## Screening crystals that contain antimony by longitudinal speed of sound

We search 9 crystals that contain antimony for a longitudinal speed of sound of 3.7 km/s, with a tolerance of 0.1 km/s, calculating one candidate at a time with PBEsol in the unnamed code. Earlier calculations give the mean nearest-neighbour distance of each candidate, as listed in the table below.

| candidate | structure | mean nearest-neighbour distance (Å) |
|---|---|---|
| AlGa2In3Sb6 | C222 | 2.707 |
| NaSbSe2 | R-3m | 2.906 |
| FeNiSb | half-Heusler | 2.495 |
| Al2In4Sb5P | P3m1 | 2.668 |
| RuSbO3 | R3c | 2.077 |
| InSb2BrO4 | P4/mmm | 2.319 |
| AlGa3Sb2As2 | Cmm2 | 2.523 |
| Sc4PdPt3Sb4 | P-43m | 2.724 |
| BaSrCa2Sb2O | Imm2 | 2.772 |

Earlier results for crystals that contain antimony show that those with a larger mean nearest-neighbour distance mostly have a lower longitudinal speed of sound, and we use this to guide the choice.

The first candidate is Sc4PdPt3Sb4, whose longitudinal speed of sound comes out at 4.7 km/s. Since the value is too high, we try NaSbSe2, whose mean nearest-neighbour distance is larger at 2.906 Å. The result is 3.8 km/s. That matches the target of 3.7 km/s within the tolerance, and the search is complete after two runs.